**Search of films that contain aluminium for a set value of ionisation energy**

This section records a search among 11 films that contain aluminium for one with an ionisation energy of 6.05 eV, with a tolerance of 0.06 eV. Candidates are calculated one after another with PBE0@PBE using GPAW. The structures used had previously been relaxed with r2SCAN. Values of the band gap for all candidates, obtained in earlier calculations, are collected in the table below.

```
candidate          crystal structure                     film  band gap (eV)
AlGaIn2P4(010)                    Cm                    6.1 Å          1.948
AlN(10-10)                  P6_3/mmc                    8.6 Å          3.773
AlGaIn4N6(010)                    Cm                   15.3 Å          2.290
Al2GaAs3(11-20)                 P3m1                   10.1 Å          2.100
Al2Si2O7(001)                   C2/c                   13.2 Å          7.187
AlAs(110)                          –  12 Å, As at the surface          2.332
Al2GaInSbAs3(010)                 Cm                    4.2 Å          2.997
Al2Se3(010)                       Cc                   13.4 Å          3.601
InAlSb2(11-20)                  P3m1                    6.7 Å          1.708
Al2GaInN4(010)                    Cm                    4.8 Å          2.947
Al3SbAs2(110)                      –  12 Å, Sb at the surface          1.706
```

Previous work on films that contain aluminium shows that a larger band gap usually goes with a higher ionisation energy. Within films that contain aluminium, this serves as a guide when choosing which candidate to calculate.

The first calculation, for Al3SbAs2(110), yields 5.45 eV. The value is too low. A crystal with a larger band gap is taken next, Al2GaInN4(010) (2.947 eV), and gives 6.48 eV. The last two results, taken on a straight line, point to a band gap of about 2.429 eV. Of those still untried, AlAs(110) (2.332 eV) lies closest, and it gives 6.10 eV. This crystal matches the target within the tolerance and is the one sought.